Which biaxial strain in the (11-20) plane gives ZrCo2Si6 (P-3m1) a mean nearest-neighbour distance of 2.348 Å, within 0.002 Å? Runs with PBEsol in SIESTA 5.4.2 settle it. Calculations can be done at -2, -1, 0, +1 and +2 % and at no other setting.

A run at 0 % yields 2.328 Å. The value so far is too low. Since stretching a crystal usually moves its atoms apart, the next setting is +1 %. It gives 2.337 Å.

A straight line through the two latest runs points to about +2.2 %. The run at +2 %, closest to it, gives 2.347 Å. Close enough to the target. Search finished after three runs.

For reference, the runs above are listed here in the order they were done.

```
strain (%)  mean nearest-neighbour distance (Å)
0                                         2.328
1                                         2.337
2                                         2.347
```